At which pressure does the lattice parameter b of FeC5O5 (C2/c) reach 6.4037 Å? A deviation of 0.0200 Å is allowed. The runs use r2SCAN+D3(BJ) in the unnamed plane-wave code. The settings at which a calculation may be performed are restricted to 0, 2, 4 and 6 GPa.

Start at 0 GPa. The result is 6.6524 Å. So far the result was too high. It is known that pressure usually shortens the lattice parameters. That pointed to 4 GPa as the next setting. The run gave 6.2645 Å.

A straight line through the last two runs reaches the target at about 2.6 GPa. The nearest available setting is 2 GPa. It gives 6.3976 Å. The target is 6.4037 Å, and this is within the tolerance. We stop here.